Which of 15 crystals that contain lanthanum has an elastic constant C11 of 176.41 GPa, within 10.00 GPa? The elastic constant C11 is calculated for one candidate at a time, with MACE-MPA-0+D3(BJ) in MACE 0.3.16.

For each candidate, the mean nearest-neighbour distance is already known from earlier calculations. The values are:

```
candidate           mean nearest-neighbour distance (Å)
LaScAl2O6 (P-3m1)                                 1.934
LaLuSc2O6 (R3)                                    2.110
LaLuAl2O6 (P4/mmm)                                1.996
LaLuO3 (P-3m1)                                    2.314
CsLaTe2 (R-3m)                                    3.379
LaScIn2O6 (P-3m1)                                 2.160
LaTaSi2O8 (I-4m2)                                 1.749
LaAl2BiO6 (P-3m1)                                 1.965
LaYScAlO6 (R3)                                    2.012
Ba2LaSbO6 (Fm-3m)                                 2.254
LaNbSi2O8 (I-4m2)                                 1.752
LaAlTe3 (P3m1)                                    2.814
LiLaSn2O6 (Fm-3m)                                 2.185
La2SnPbO6 (R-3)                                   2.194
LaAlO3 (R-3c)                                     2.025
```

Among crystals that contain lanthanum, a larger mean nearest-neighbour distance mostly goes with a lower elastic constant C11. This is known from earlier results. The search uses it to pick candidates.

The first candidate is Ba2LaSbO6. Its elastic constant C11 comes out as 240.09 GPa.

The result is above the target. LaLuO3 has a larger mean nearest-neighbour distance (2.314 Å) and is tried next. It gives 181.21 GPa.

This is the crystal the search was for. The search ends.